CoSi2 (fluorite): solving for the thickness of a film with (111) faces at a given mean nearest-neighbour distance

The task is to find the thickness of a film with (111) faces that puts the mean nearest-neighbour distance of CoSi2 (fluorite) at 2.3028 Å, with a tolerance of 0.0005 Å. We calculate with SevenNet-0, using SevenNet 0.13.0. The available settings are 9.2, 12.3, 15.3 and 18.4 Å. There are no runs at any other setting.

Starting point: 15.3 Å, which gives 2.3004 Å. That is too low, and one run does not tell us which way to go. So a second run at 9.2 Å: it gives 2.2923 Å. Wrong direction. We go to 18.4 Å, on the other side, and get 2.3027 Å. Inside the tolerance. The search finishes after three runs.